The minimum direct gap of NbGaPb2O6 (P4/mmm) is to be brought to 1.496 eV, within 0.007 eV. The required biaxial strain in the (100) plane is found by runs with SCAN, done in VASP 6.6.1. The crystal structures were relaxed beforehand with PBEsol. This is a different method. Calculations can be carried out at -0.5, 0, +0.5 and +1 %, and at no other settings.

A first run at +0.5 % gives 1.592 eV. Too high a value is obtained. One run does not show the direction. A second run is therefore made at +1 %, with 1.636 eV. By a linear estimate, about -0.59 % is needed. This is rounded to -0.5 %. There, 1.500 eV is obtained. This is within the tolerance, and the search ends.